Search over biaxial strain in the (110) plane for a wanted minimum direct gap of MgZnTe2 (P-4m2)

The minimum direct gap of MgZnTe2 (P-4m2) is to reach 1.76 eV within 0.01 eV. The biaxial strain in the (110) plane needed is found by calculations with SCAN in VASP. Crystal structures relaxed with PBE before these calculations. Of all settings, only 0, +0.8, +1.6 and +2.4 % can be used for runs.

Starting at 0 %, the result is 1.86 eV.

+0.8 % is tried next, as the first run, made at the outermost setting, came out too high and left settings on one side only. Result: 1.81 eV.

A straight line through the last two results points to about +1.60 %. The nearest setting, +1.6 %, gives 1.76 eV.

The search is complete after three runs, as this result lies within tolerance.